The target is a band gap of 4.62 eV, with a tolerance of 0.20 eV, among 8 crystals that contain zirconium. Each candidate is calculated separately with revPBE in GPAW. The crystal structures were relaxed with PBEsol beforehand, and these calculations use those geometries.

For each candidate the mean atomic mass is already available, as listed here.

\begin{tabular}{lrr}
\hline
candidate & structure & mean atomic mass (u) \\
\hline
ZrNbWC3 & P3m1 & 67 \\
ZrSiGeO6 & P2 & 32 \\
Zr2NiPt & P4/mmm & 109 \\
ZrNbPb2O6 & R3m & 69 \\
ZrHfCN & P4/mmm & 74 \\
PbZrO3 & Amm2 & 69 \\
ZrHfO4 & P2\_1/c & 56 \\
ZrTiPb2O6 & P4mm & 65 \\
\hline
\end{tabular}

Among crystals that contain zirconium, a higher mean atomic mass has mostly gone with a smaller band gap in earlier results, so the next candidate is chosen accordingly. The first candidate is ZrTiPb2O6, with a band gap of 1.65 eV. To bring the value up, the next candidate has a lower mean atomic mass: ZrSiGeO6 (32 u). The result is 4.68 eV. ZrSiGeO6 meets the target of 4.62 eV with 4.68 eV, after two runs.